We want the minimum direct gap of Si2GeN4 (P2_1/m) to come to 3.832 eV, give or take 0.005 eV, by changing the strain along [010] under uniaxial stress. Each run is a calculation with PBEsol in GPAW. Only the following settings are available for runs: -1, 0, +1 and +2 %.

We begin at 0 % and obtain 3.818 eV. Too low, but a single point says nothing about the slope. We therefore run at +2 %, which gives 3.727 eV.

That step led away from the target, so we go to the other side, to -1 %, and find 3.832 eV. This result is close enough to the target of 3.832 eV, and we stop here after three runs.